To answer at which pressure the volume per atom of Fe3Pt (Cu3Au type) reaches 12.029 Å³ within 0.030 Å³, runs with MEAM in LAMMPS are carried out. Only the settings 0, 3, 6, 9 and 12 GPa were available for the runs.

The first run, at 0 GPa, gives 12.610 Å³.
It is known that pressure lowers the volume per atom. With the present value too high, the next run therefore uses 3 GPa, which yields 12.431 Å³.
From a straight line through the last two points, about 9.7 GPa should reach the target. Running at the nearest setting, 9 GPa, gives 12.112 Å³.
The last step went the right way but not far enough, so the next run is at 12 GPa, further on. It gives 11.969 Å³.
No setting reaches the target. The neighbouring settings 9 GPa and 12 GPa give results on either side of 12.029 Å³, but neither lies within the tolerance. The closer of the two is 12 GPa, with 11.969 Å³. A straight line between the two results reaches the target at about 10.7 GPa.